Finding the share of O replaced by S that gives ZnO (zinc blende) a chosen bulk modulus

Calculations with PBE, run in VASP, can tell us at which share of O replaced by S the bulk modulus of ZnO (zinc blende) comes to 106 GPa, within a tolerance of 3 GPa. Only the following settings can be computed: 0, 25, 50, 75 and 100 %.

The first run, at 0 %, gives 130 GPa. The first run already used a setting at one end of the available range, and its result came out too high. That leaves only settings on one side to try, so the next run uses 50 %. It gives 92 GPa.

A linear estimate from the last two runs puts the target near 32 %. The nearest setting we can use is 25 %, and it yields 108 GPa. The target of 106 GPa has now been reached closely enough, and the search finishes after three runs.